At what pressure does the volume per atom of ZrSi2GeO8 (C2/m) reach 9.281 Å³, within 0.010 Å³? This is determined by calculations with PBEsol in GPAW 26.7.0. Only the settings 0, 2, 4, 6 and 8 GPa are available for runs.

Starting at 0 GPa, the result is 9.464 Å³.
It is known that pressure lowers the volume per atom. With the current value too high, this points to 2 GPa as the next setting, which gives 9.391 Å³.
Going further in the same direction, to 4 GPa, gives 9.321 Å³.
A linear estimate through the two latest runs gives about 5.1 GPa. The run at the nearest setting, 6 GPa, yields 9.254 Å³.
No setting meets the tolerance. The target of 9.281 Å³ lies between the results for 4 GPa and 6 GPa, which are neighbouring settings, but neither result is close enough. The closer of the two is 6 GPa, with 9.254 Å³. A straight line between the two results reaches the target at about 5.2 GPa.